The task is to find the pressure at which NbMoN2 (P-6m2) has a change in volume per atom of −0.7 %, to within 0.1 %. The calculations use PBEsol in VASP. Keep in mind that runs are possible only at 2.5, 5, 7.5 and 10 GPa.

The starting run at 7.5 GPa comes out at −2.1 %. Since the result is too low and one run gives no direction, we add a run at 2.5 GPa. It gives −0.7 %. This is close enough to −0.7 %, so the search is complete after two runs.